### Selecting by minimum direct gap among crystals that contain gallium

I sought, among 13 crystals that contain gallium, a crystal with a minimum direct gap of 3.665 eV within 0.100 eV. The minimum direct gap was computed with SCAN in GPAW, one candidate at a time. Before these calculations, I relaxed the structures with a different method, PBE. I list here the mean atomic mass of the candidates, a quantity already available for all of them.

\begin{tabular}{lr}
\hline
candidate & mean atomic mass (u) \\
\hline
GaInN2 (Pmn2\_1) & 53.14 \\
Al2Ga3InAs6 (Cm) & 68.96 \\
Ga3As2P (P3m1) & 65.00 \\
LaGa3B4O12 (R32) & 29.17 \\
Al3Ga3AsP5 (P1) & 43.33 \\
AlGa2As3 (Imm2) & 65.20 \\
GaIn3S6 (R3) & 60.65 \\
Al3GaS6 (R3) & 34.30 \\
ScAl2GaN4 (Cm) & 28.08 \\
GaP (R-3m) & 50.35 \\
Al2GaSb2As (Pm) & 73.69 \\
AlGa2InO6 (Cm) & 37.72 \\
AlGaCu2O4 (P-3m1) & 35.97 \\
\hline
\end{tabular}

For crystals that contain gallium, previous results indicate that the minimum direct gap is mostly smaller when the mean atomic mass is higher. This tells me which candidate to take next. The first candidate is AlGaCu2O4, with a minimum direct gap of 2.368 eV. The result is below the target. Moving to a lower mean atomic mass, I took ScAl2GaN4, at 28.08 u, which gives 3.664 eV. The search is over: this is the crystal that meets the target of 3.665 eV.